Find the thickness of a film with (101) faces for which the ionisation energy of TiO2 (I4_1/amd) equals 7.530 eV, within 0.020 eV. The calculations use PBEsol and run in the unnamed plane-wave code. The allowed settings are 3.5, 7, 10.5 and 14 Å. We cannot run a calculation at any other setting.

Start with 14 Å. The calculation returns 7.456 eV. Step 2. The value from the first run is too low. That run used an end setting, so all remaining settings lie on one side of it. We take 7 Å next. The result is 7.669 eV. The target lies between the results at 7 Å and 14 Å. So the next run is at 10.5 Å, between the two. It gives 7.524 eV. The target of 7.530 eV is reached within the tolerance. The search ends after three runs.

Here are the runs from this exercise, listed in the order they were made.

| thickness (Å) | ionisation energy (eV) |
|---|---|
| 14 | 7.456 |
| 7 | 7.669 |
| 10.5 | 7.524 |